# Finding the share of O replaced by N that gives MgZn3O4 (Pm) a chosen lattice parameter c

For MgZn3O4 (Pm), the lattice parameter c depends on the share of O replaced by N. We look for the setting that gives 5.6278 Å, within 0.0020 Å, using PBEsol in VASP 6.6.1. Runs can only be made at 0, 6.25, 12.5 and 25 %.

The search begins at 25 %, and this run gives 5.6457 Å.

The first setting tried was the outermost one available. The value it produced was too high. Only one direction is left open. The next run uses 12.5 % and returns 5.6286 Å. We are now within the tolerance, and the search is complete.